# Finding a crystal with a set formation energy among crystals that contain cadmium

Goal: find, among 10 crystals that contain cadmium, a crystal whose formation energy is -0.2852 eV/atom give or take 0.0700 eV/atom. Method: LDA, code: unnamed code, one crystal per run.

The candidates and their known mean atomic mass are listed in the table below.

```
candidate	structure	mean atomic mass (u)
AlInCdO4	R3m	45.5
Zn5CdSe6	P3m1	76.1
Cd2Pb2Se3S	I4/mmm	113.5
ZnCd3Te3Se	R3m	108.0
CdPbTe2	R-3m	143.7
Mg2ZnCdO4	P3m1	36.3
Zn5CdS6	P3m1	52.6
Al3Cd	P-6m2	48.3
Zn2Cd2Te3Se	R3m	102.2
CdSnO2	P4mm	65.8
```

Among crystals that contain cadmium, a higher mean atomic mass mostly goes with a higher formation energy, according to earlier results. This tells us where to look first.

Our first calculation is for Zn2Cd2Te3Se: -0.3613 eV/atom. The result is below the target. We move to a higher mean atomic mass and pick ZnCd3Te3Se (108.0 u), which gives -0.4023 eV/atom. With ZnCd3Te3Se we went further from the target instead of closer. The mean atomic mass clearly does not decide everything, but we continue. Since we fell short, we look for a higher mean atomic mass. Cd2Pb2Se3S, at 113.5 u, gives -0.4691 eV/atom. This goes against our rule of thumb: Cd2Pb2Se3S took us away from the target. So the mean atomic mass is only a rough guide, and the search goes on. To bring the value up we choose a higher mean atomic mass: CdPbTe2 has 143.7 u and gives -0.3024 eV/atom. This is close enough to the target of -0.2852 eV/atom, and the search ends with this crystal after four runs.